Calculations with PBEsol in VASP 6.6.1 are used to determine the biaxial strain in the (001) plane at which the density of Sr2HfRuO6 (I4/m) equals 7.05 g/cm³, within a tolerance of 0.02 g/cm³. Calculations can be carried out only at the following settings: -1, 0, +1 and +2 %.

Starting at +2 %, the value comes out as 7.01 g/cm³. It is known that stretching a crystal usually lowers its density. With the present value too low, the search therefore continues with 0 %, and the result is 7.22 g/cm³. As the target lies between the values found at 0 % and +2 %, the next calculation uses +1 %. It gives 7.11 g/cm³. The results for the neighbouring settings +1 % and +2 % enclose the target of 7.05 g/cm³, but both miss the tolerance. Of the two, +2 % is closer, at 7.01 g/cm³. A linear fit between them suggests that the target would be met at about +1.6 %.